Screening crystals that contain gallium for a chosen effective electron mass

The problem is to find which of 12 crystals that contain gallium has an effective electron mass of 0.562 mₑ, within 0.020 mₑ. The effective electron mass is calculated with PBEsol in VASP, for one candidate at a time.

Earlier calculations provide the band gap for every candidate. These values are collected below.

| candidate | structure | band gap (eV) |
|---|---|---|
| AlGaCu2O4 | P2/m | 1.4 |
| ScGaO3 | I4/mcm | 2.5 |
| GaB2N3 | Imm2 | 2.8 |
| AlGa3In4As4P4 | P1 | 0.5 |
| Al2GaIn5Sb2P6 | Fmm2 | 0.3 |
| Al3GaIn4As4P4 | P1 | 0.9 |
| Ga6InN7 | R3m | 0.7 |
| GaIn3Cu4O8 | P-3m1 | 0.4 |
| AlGaBP3 | Imm2 | 0.6 |
| Al5GaPN5 | Cm | 1.5 |
| Ga5BN6 | R3 | 2.4 |
| Sc2Al4GaInO12 | P1 | 3.5 |

The choice is guided by a tendency seen in earlier results for crystals that contain gallium: a larger band gap mostly goes with a larger effective electron mass. The search starts at GaIn3Cu4O8, whose calculated effective electron mass is 0.476 mₑ. As the result is too low, we proceed to AlGaBP3, whose band gap of 0.6 eV is larger. The calculation gives 0.337 mₑ. The rule of thumb fails for AlGaBP3, whose result lies further from the target. Other factors besides the band gap must play a part. We continue the search. Since the value is too low, the next candidate should have a larger band gap. We choose AlGaCu2O4 (1.4 eV), which gives 0.567 mₑ. This meets the requirement, and the search is complete after three runs.